Calculations with HSE06@PBE, performed in GPAW, are used to determine the strain along a shortest lattice vector under uniaxial stress at which the minimum direct gap of Bi2S3 (single layer) equals 1.98 eV to within 0.01 eV. Prior to these calculations, all structures were relaxed with PBE. Within this study, a crystal can be evaluated at 0, +1.5, +3 and +6 % only.

The first run, at 0 %, gives 2.04 eV. The first run used the extreme setting, and the value it gave is too high. Only settings on one side of the range remain, so +3 % is tried next. It gives 1.98 eV. The result lies within the tolerance, so the search is concluded.